At which biaxial strain in the (0001) plane does Ga7Te10 (R32) attain a volume per atom of 34.585 Å³, within a tolerance of 0.100 Å³? Calculations with PBE in GPAW are used to answer this. Runs can be carried out at -2, -1, 0, +1 and +2 % only.

The search begins at 0 %, where the result is 33.376 Å³. At this stage the result is too low. It is known that stretching a crystal usually gives it more volume. The search therefore moves to +1 %, where the calculated value is 33.936 Å³.

Fitting a straight line to the two most recent runs gives an estimate of about +2.2 %. The nearest setting that can be used is +2 %, where the result is 34.516 Å³. This is sufficiently close to 34.585 Å³, and the search concludes at this point.

A complete record of the runs described above, in the order of execution, is given below.

| strain (%) | volume per atom (Å³) |
|---|---|
| 0 | 33.376 |
| 1 | 33.936 |
| 2 | 34.516 |